Which of 12 films with (100) faces has an ionisation energy of 5.70 eV, within 0.09 eV? The ionisation energy is calculated for one candidate at a time with PBE in the unnamed code. Earlier calculations give the band gap of every candidate. These values are collected in the following table.

```
candidate        crystal structure              film  band gap (eV)
SrClF(100)                  P4/nmm             8.3 Å          5.106
HfGeO4(100)                   Cmmm            16.5 Å          0.940
SnPb4S5(100)                I4/mmm             4.2 Å          1.639
BaZrO3(100)                 I4/mcm            11.9 Å          3.554
SrCaTi2O6(100)               I-42m            10.9 Å          2.624
SiGe6(100)                    C2/m  16.3 Å, H-capped          0.557
HfO2(100)                 P4_2/nmc            19.7 Å          3.807
SrZrTiPbO6(100)                I-4            11.4 Å          2.573
MgZn3Cd2O6(100)                 C2            10.1 Å          1.030
BaCdPF(100)                 P4/nmm             6.6 Å          0.865
Sr2TiSnO6(100)                I4/m            11.3 Å          2.683
ScPO4(100)                     I-4            14.3 Å          2.736
```

For films with (100) faces, previous results link the two properties. A larger band gap usually comes with a higher ionisation energy. This guides the choice.

The search starts with BaCdPF(100). The result is 3.74 eV.

The value lies below the target. A larger band gap is called for, and BaZrO3(100), at 3.554 eV, gives 5.86 eV.

The result exceeds the target. We therefore turn to ScPO4(100), whose band gap of 2.736 eV is smaller. Its value is 6.82 eV.

For ScPO4(100), the value moved the wrong way. So the band gap does not decide the matter alone. The search proceeds. Since the value is too high, the next candidate should have a smaller band gap. For MgZn3Cd2O6(100) (1.030 eV), the result is 5.72 eV.

With this result the target is met within the tolerance. This crystal is the answer, and the search took four runs.